The aim was to identify, among 8 crystals that contain magnesium, a crystal whose formation energy is -1.0400 eV/atom to within 0.0900 eV/atom, with each candidate calculated in turn by r2SCAN in VASP. The mean nearest-neighbour distance of each candidate is known from earlier calculations and is listed in the following table.

```
candidate     structure  mean nearest-neighbour distance (Å)
Mg2ZnO3            P3m1                                 1.97
MgCu2Te2          P-4m2                                 2.69
LaMgAlO4           Aem2                                 1.90
MgHgSn2As4          I-4                                 2.62
MgCd2O3            P3m1                                 2.08
Mg2TeSe            R-3m                                 2.82
MgCd4HgSe4S2         Cm                                 2.57
MgCr4CoO8         F-43m                                 1.98
```

Since earlier results for crystals that contain magnesium show that a larger mean nearest-neighbour distance mostly goes with a higher formation energy, the candidates are chosen with this in mind.

Calculated first, LaMgAlO4 has a formation energy of -3.2003 eV/atom. As the result is too low, MgHgSn2As4 was taken next because of its larger mean nearest-neighbour distance, 2.62 Å, and it gives -0.2328 eV/atom. Being too high, this led us to a candidate with a smaller mean nearest-neighbour distance, namely MgCd4HgSe4S2 (2.57 Å), for which the calculation gives -0.7888 eV/atom. The value lies above the target, and the next candidate, MgCd2O3, has a smaller mean nearest-neighbour distance of 2.08 Å. It yields -1.7040 eV/atom. The search therefore concludes without finding a suitable crystal. According to the guiding rule and the values obtained so far, the mean nearest-neighbour distance of the wanted crystal should lie between 2.08 Å and 2.57 Å, but every untried candidate lies outside this window. The nearest value, -0.7888 eV/atom, was found for MgCd4HgSe4S2.